Among 10 crystals of space group Pmm2, we want one whose volume per atom comes to 9.7 Å³, within 0.4 Å³. The calculations use CHGNet 0.3.0+D3(BJ) in the chgnet package, one candidate at a time.

The table below lists the mean atomic mass of each candidate, which we already know.

| candidate | mean atomic mass (u) |
|---|---|
| Al4SbAsP2 | 45.8 |
| Zr11VO24 | 40.0 |
| TaNbO5 | 50.6 |
| AlB3N4 | 14.4 |
| W3MoSe8 | 106.6 |
| WMo3Se8 | 92.0 |
| WMo3S8 | 60.7 |
| W3MoS8 | 75.3 |
| TaNb3N4 | 64.5 |
| Ba2TiSnO6 | 53.7 |

Earlier results for crystals of space group Pmm2 show that those with a higher mean atomic mass mostly have a larger volume per atom. We use this to guide our choice. We start with TaNbO5. Its volume per atom comes out as 14.2 Å³. The value is above the target. We move to a lower mean atomic mass and pick AlB3N4, with 14.4 u, which gives 9.9 Å³. That is the crystal we wanted. The search ends here.